The aim here is to find the pressure at which the volume per atom of LaMoP3 (Ama2) reaches 21.82 Å³, within 0.20 Å³. This is done with calculations using PBEsol in GPAW 26.7.0. Calculations can only be carried out at the following settings: 0, 1, 2 and 4 GPa.

The value at 0 GPa, the first setting tried, is 23.36 Å³. The current result is too high. From physics it is known that pressure lowers the volume per atom. Following this, the next run used 2 GPa and gave 21.86 Å³. This is within the tolerance of the target, so the search ends here.